## Worked example: choosing among crystals that contain tin by volume per atom

Using MACE-MPA-0 calculations in MACE, one crystal at a time, we look among 11 crystals that contain tin for a volume per atom of 24.748 Å³, within 0.600 Å³.

The mean atomic mass is already known for every candidate and is listed in the table below.

| candidate | mean atomic mass (u) |
|---|---|
| ZrHf2SnO8 (C2/m) | 57.91 |
| ZrHfSiSnO8 (Pmm2) | 45.38 |
| Ca3HfSnO7 (I4mm) | 44.12 |
| Si2Ge3SnN8 (C2) | 36.06 |
| SrFeSnBi (I4/mmm) | 117.79 |
| Ba3Sn4PbO12 (Pmm2) | 64.30 |
| CoNiSn4 (P4/nmm) | 98.74 |
| ZrSnPb2O6 (Amm2) | 72.03 |
| SiGeSn (P3m1) | 73.14 |
| CsSnPbI5 (Fmmm) | 136.66 |
| ZnFe6Sn (P2/m) | 64.89 |

The search is guided by a trend seen in earlier results for crystals that contain tin. In these, the ones with a higher mean atomic mass mostly have a larger volume per atom as well.

Beginning with ZnFe6Sn, we find 13.489 Å³.

We are below the target and therefore move to a higher mean atomic mass. For CoNiSn4, at 98.74 u, we find 20.202 Å³.

From a linear estimate through the last two results, the target should lie at a mean atomic mass near 121.66 u. Of the candidates still open, SrFeSnBi at 117.79 u is nearest. It gives 26.997 Å³.

Having completed three runs, we can state the outcome of the exercise. The rule of the search, read against the results obtained, requires a mean atomic mass between 98.74 u and 117.79 u if the crystal is to reach 24.748 Å³. Since none of the remaining candidates has a mean atomic mass in that range, the search stops here without a match, the nearest result being 26.997 Å³ for SrFeSnBi.